This search uses LDA in CP2K 2026.2 to find the strain along [110] under uniaxial stress at which SnPb3Te3Se (P4/mmm) reaches a transverse strain of -0.05 % within 0.01 %. Only a fixed set of settings is available for the runs, namely -1, -0.5, +0.5 and +1 %.

A first run at +0.5 % returns -0.02 %.

The result so far is too high. Since a crystal that is stretched in one direction usually shrinks across it, the next setting should lie on the side that corrects this, so we ran +1 %, which gave -0.05 %. That is close enough to the target of -0.05 %, and no further runs were needed. In total the search took two runs.